**Selecting by band gap among crystals of space group C2/c**

The task is to identify, from 12 crystals of space group C2/c, a crystal whose band gap equals 6.6 eV within 0.3 eV. I proceed candidate by candidate, calculating the band gap with r2SCAN in VASP. Before these calculations, I relaxed the structures with a different method, PBEsol.

The candidates and their known mean atomic masses are as follows.

| candidate | mean atomic mass (u) |
|---|---|
| Ta2O5 | 63 |
| BeCd2 | 78 |
| SbSe2 | 93 |
| K2ZrF6 | 31 |
| Zn2Te3O8 | 49 |
| K2HfF6 | 41 |
| ScCuW2O8 | 50 |
| LiInW2O8 | 51 |
| TiTaWC3 | 75 |
| SnO2 | 50 |
| KFeSe2 | 63 |
| Na3Bi2 | 97 |

Earlier results for crystals of space group C2/c show that those with a higher mean atomic mass mostly have a smaller band gap. I use this to guide the choice of the next candidate.

1. For ScCuW2O8, the first candidate, I obtain 0.9 eV.
2. This is too low, so I turned to a crystal with a lower mean atomic mass: K2ZrF6, whose mean atomic mass is 31 u. It gives 6.5 eV.

This is the crystal I was looking for, so the search ends here, after two runs.